Looking among crystals with the cubic Laves structure for a given transverse speed of sound

Aim: find which of 11 crystals with the cubic Laves structure reaches a transverse speed of sound of 4.396 km/s, give or take 0.100 km/s. Method PET-OMAD-S, program UPET 0.3.1, one crystal at a time.

The mean atomic mass of each candidate, known before the search:

| candidate | mean atomic mass (u) |
|---|---|
| ScAl2 | 33.0 |
| HfW2 | 182.1 |
| YRh2 | 98.2 |
| MgPt2 | 138.2 |
| KBi2 | 152.4 |
| YAl2 | 47.6 |
| SrAl2 | 47.2 |
| HfNi2 | 98.6 |
| BaPd2 | 116.7 |
| CsBi2 | 183.6 |
| YNi2 | 68.8 |

Earlier results for crystals with the cubic Laves structure show that those with a higher mean atomic mass mostly have a lower transverse speed of sound. I use this to choose the next candidate. I begin with YNi2 and get 2.601 km/s. Below target, so I go to ScAl2, with a lower mean atomic mass of 33.0 u, and get 4.423 km/s. This crystal meets the target of 4.396 km/s, and the search is over.